At which thickness of a film with (110) faces does the surface energy of CoMoSi (half-Heusler) reach 1.888 J/m², within 0.005 J/m²? Calculations with PET-OMat-S in UPET answer this. Calculations are available only at the following settings: 3.9, 5.8, 7.8 and 9.7 Å.

We start at 5.8 Å and obtain 1.952 J/m².
Too high, then. One result alone does not show the direction, so the next run is at 9.7 Å. The result is 1.869 J/m².
One of the runs at 5.8 Å and 9.7 Å is above the target and the other below, so 7.8 Å, between them, comes next. It gives 1.885 J/m².
This lies close enough to the target, and we stop here.

The table below lists all of these runs in the order in which they were made.

```
thickness (Å)  surface energy (J/m²)
5.8                            1.952
9.7                            1.869
7.8                            1.885
```